This search determined the biaxial strain in the (100) plane at which the band gap of Mg2ZnCl6 (C2/m) equalled 5.345 eV within 0.004 eV, using r2SCAN+rVV10 in VASP 6.6.1. Structural relaxation had been carried out earlier with a different method, PBE+D3(BJ). At no setting other than -1, 0, +1 and +2 % was a run possible.

The search began at 0 %, where the calculation gave 5.320 eV.

The result fell short of the target, but one run alone did not indicate the direction. A second run at −1 % gave 5.346 eV.

The result lay within the tolerance around the target of 5.345 eV, so no further run was made.

By interpolation between the runs, a result of exactly 5.345 eV would correspond to about −0.96 %.